We search 17 crystals of three elements for a density of 12.095 g/cm³, within 0.200 g/cm³, with one PBEsol calculation in VASP per candidate. For all candidates, the mean atomic mass is known beforehand and listed below.

| candidate | mean atomic mass (u) |
|---|---|
| Ga2PN (Cm) | 46 |
| PrZn3Si2 (P6/mmm) | 66 |
| La2TeO2 (I4/mmm) | 87 |
| La3ScIn4 (I4mm) | 115 |
| YOs2Si2 (I4/mmm) | 105 |
| TiMoC (P31m) | 52 |
| RbNbSe3 (Amm2) | 83 |
| TaIrO4 (Cmmm) | 73 |
| Tl3I2Br (P4/mmm) | 158 |
| Fe3Ni8Pt (C2/m) | 69 |
| NaSbO3 (R-3) | 39 |
| Mn2PBr (R-3m) | 55 |
| LaInAu2 (Heusler) | 162 |
| Ti3NbSi8 (C222) | 38 |
| TiCu3O4 (P2/m) | 38 |
| Ti2MoB6 (R-3m) | 29 |
| Cs2MnF6 (Fm-3m) | 48 |

Earlier results for crystals of three elements show that those with a higher mean atomic mass mostly have a higher density, which guides the choice. For the first candidate, Ga2PN, the density is 5.002 g/cm³. Too low. The next candidate has a higher mean atomic mass: Tl3I2Br, at 158 u, gives 7.805 g/cm³. Since the result is too low, we turn to a higher mean atomic mass and take LaInAu2 (162 u). It gives 11.974 g/cm³. It is thus the crystal sought, identified after three runs.